This section looks for a density of states near the Fermi level of 0.257 states/eV per atom, within 0.020 states/eV per atom, among 11 crystals that contain chlorine. We compute the density of states near the Fermi level of each candidate separately, with LDA in GPAW. Before these calculations, the structures were relaxed with a different method, rev-vdW-DF2.

We already know the mean atomic mass of every candidate. The values are listed here.

```
candidate,mean atomic mass (u)
CdPbPCl (P3m1),96.5
Tl2SbCl (P-6m2),141.5
CuCl2 (R-3m),44.8
FeCl2 (R-3m),42.2
GaInAsCl (P3m1),73.7
GaInSbCl (P3m1),85.4
FeCl2 (CdI2 type),42.2
NbWP2Cl2 (P-6m2),68.3
LiAuMoCl6 (R3),57.0
GaInBiCl (P3m1),107.2
Cu2AsCl (P4mm),59.4
```

For crystals that contain chlorine, a higher mean atomic mass mostly goes with a lower density of states near the Fermi level. The search uses this trend to pick candidates. We start with GaInSbCl. The calculated density of states near the Fermi level is 0.279 states/eV per atom. This is too high. So a crystal with a higher mean atomic mass is next: CdPbPCl, with a mean atomic mass of 96.5 u. It gives 0.245 states/eV per atom. The crystal matches the target within the tolerance. The search ends.